**Picking one of the crystals of space group P4/nmm that contain germanium by its density**

Here is the question. Which of these 9 crystals of space group P4/nmm that contain germanium has a density of 7.51 g/cm³, within 0.20 g/cm³? We calculate the density one candidate at a time, with PET-MAD-S 1.6 in UPET 0.3.1.

We do know the mean atomic mass of every candidate. The table lists it:

```
candidate  mean atomic mass (u)
HfPdGe                   119.18
VPdGe                     76.66
NiPdGe                    79.25
BaAlGeF                   63.98
ZrPtGe                   119.64
SrGeN2                    47.07
RuSiGe                    67.26
CaBe2Ge2                  40.67
NbPdGe                    90.65
```

Earlier results give us a hint for crystals of space group P4/nmm that contain germanium. Those with a higher mean atomic mass mostly have a higher density as well. We let this guide the choice.

We start with NbPdGe. The result is 9.04 g/cm³.

Too high. We move to VPdGe, whose mean atomic mass is lower at 76.66 u. That gives 8.64 g/cm³.

The result is too high, so the next mean atomic mass should be lower. BaAlGeF has 63.98 u. It gives 4.82 g/cm³.

A linear estimate from the last two points says the mean atomic mass should be about 72.91 u. The closest remaining candidate is RuSiGe, with 67.26 u. Its result is 7.38 g/cm³.

That result falls inside the tolerance. The search ends here with this crystal, after four runs.